We have 11 point defects in crystals that contain tin. We look for one with a maximum gap near the Fermi level of 0.47 eV, within 0.08 eV. Each candidate is calculated separately with HSE06, using VASP.

Start with what is known. Earlier calculations give the following distances to the site's neighbours for the candidates.

\begin{tabular}{lrrr}
\hline
candidate & crystal structure & defect & mean distance to neighbours (Å) \\
\hline
SnS2 & Fd-3m & 25\% Au & 2.49 \\
ZnSnSb2 & I-42d & Ge-doped, cell of 40 atoms & 2.67 \\
SiSn6O8 & F-43m & 16.7\% Ge & 1.87 \\
Si2SnN4 & Cc & C-doped, cell of 28 atoms & 1.84 \\
ZnSnP2 & I-42d & 25\% Br & 2.89 \\
BaSnO3 & cubic perovskite & 16.7\% S & 2.46 \\
SnS & Pnma & Zr-doped, cell of 32 atoms & 2.50 \\
ZnCdSn2As4 & I-4 & Al-doped, cell of 40 atoms & 2.49 \\
SrSnO3 & Imma & 16.7\% S & 2.48 \\
Sn4Se7S & – & Bi-doped, sheet, cell of 36 atoms & 2.99 \\
SnO2 & Pa-3 & Te-doped, cell of 24 atoms & 2.16 \\
\hline
\end{tabular}

What do earlier results tell us? For point defects in crystals that contain tin, the maximum gap near the Fermi level is mostly smaller when the distance to the site's neighbours is larger. We pick candidates with this in mind.

Start with ZnSnP2 with 25% Br. Its maximum gap near the Fermi level is 0.63 eV. The result lies above the target. So we turn to Bi-doped Sn4Se7S, which has a larger distance to the site's neighbours of 2.99 Å. Its value is 0.48 eV. This is the crystal sought. We found it after two runs.